For Ba2SnO4 (I4/mmm), the strain along [110] under uniaxial stress is sought at which the band gap comes to 5.24 eV (within 0.01 eV). The runs use GLLB-SC in GPAW 26.7.0. Structures had been relaxed with r2SCAN before these calculations. Runs are possible only at the following settings: -1, 0, +1 and +2 %.

The search starts at +2 %, which gives 5.16 eV. The value from the first run, taken at an end of the range, is too low. This leaves the settings on one side only, and +1 % comes next, giving 5.20 eV. A straight line through the last two runs reaches the target at about 0.0 %. The nearest available setting is 0 %, which gives 5.24 eV. This matches the target of 5.24 eV within the tolerance, so the search ends after three runs.